Target: a density of 7.12 g/cm³ (within 0.02 g/cm³) for Zr3HfO8 (Amm2). The biaxial strain in the (001) plane is varied and each setting is calculated with SevenNet-0 in SevenNet 0.13.0. Calculations are available only at -3, -2, -1 and 0 %.

First run: 0 %, giving 6.91 g/cm³. The last result is too low. As stretching a crystal usually lowers its density, the next candidate is -1 %, whose run gives 7.01 g/cm³. Drawing a straight line through the last two runs puts the target near -2.1 %. The closest available setting is -2 %, which gives 7.12 g/cm³. This is within the tolerance of the target, and the search ends after three runs.

Below is a list of all runs, in the order in which they were made.

| strain (%) | density (g/cm³) |
|---|---|
| 0 | 6.91 |
| -1 | 7.01 |
| -2 | 7.12 |